Which of 15 single layers has an ionisation energy of 5.838 eV, within 0.100 eV? I calculate the ionisation energy with PW91 in GPAW 26.7.0, one candidate at a time. I start from the band gap of each candidate, known from earlier calculations:

```
candidate  band gap (eV)
MoSe2                1.4
CaI2                 3.9
W3MoTe8              1.1
WS2                  1.8
MgBr2                4.8
BN                   4.6
Ga2TeS               1.5
Mg2PbBr6             3.4
PbO2                 1.3
ZrSe2                0.5
Mg3Br4Cl2            5.1
GaTe                 1.4
ZrHf2Se6             0.6
PtTe2                0.7
GaSBr                1.5
```

Among single layers, a larger band gap mostly goes with a higher ionisation energy, as earlier results show. This tells me which candidate to try.

The first candidate is GaTe. Its ionisation energy comes out as 5.355 eV.

Too low, so the next candidate should have a larger band gap. I pick Ga2TeS, with 1.5 eV, which gives 5.647 eV.

That is too low, so I turn to a crystal with a larger band gap: WS2, whose band gap is 1.8 eV. It gives 5.786 eV.

With this crystal I have found the one with 5.838 eV, after three runs in all.